## Matching the lattice parameter b of CdSnAs2 (I-42d) to a target through the share of Sn replaced by Ge

Question: which share of Sn replaced by Ge gives CdSnAs2 (I-42d) a lattice parameter b of 8.669 Å, to within 0.010 Å? Runs with UPET 0.3.1 at the PET-MAD-S 1.6 level settle it. The calculations are limited to 0, 25, 50, 75 and 100 %.

The first run, at 100 %, gives 8.469 Å.

Since the first run was already at an end of the range and came out too low, all remaining settings lie on one side. 75 % is next and gives 8.522 Å.

A straight line through the last two runs reaches the target near 6 %. The nearest available setting, 0 %, gives 8.699 Å.

The results at 0 % and 75 % enclose the target. At 50 %, between them, we get 8.576 Å.

As the target falls between the results for 0 % and 50 %, the run at 25 % is next, with 8.636 Å.

Neither 0 % nor 25 %, which are neighbours among the available settings, gives a result within tolerance, although 8.669 Å lies between the two. The nearest result is 8.699 Å, from 0 %. Interpolating linearly gives about 12 %.

The table lists every run above in order.

| share replaced (%) | b (Å) |
|---|---|
| 100 | 8.469 |
| 75 | 8.522 |
| 0 | 8.699 |
| 50 | 8.576 |
| 25 | 8.636 |